**The volume per atom of GaAgTeSe (Cm) as a function of strain along [001] under uniaxial stress**

For GaAgTeSe (Cm), we want the strain along [001] under uniaxial stress at which its volume per atom equals 23.22 Å³ within 0.01 Å³. Runs with PET-MAD-S 1.6 in UPET settle this. Calculations were possible only at -2.4, -1.6, -0.8 and 0 %.

The first run, at 0 %, gives 23.29 Å³.

The value so far is too high. Since stretching a crystal usually gives it more volume, the next setting should lie on the side that corrects this, so we try −0.8 %, which gives 23.22 Å³. The result is within the tolerance, so the search is complete after two runs in total.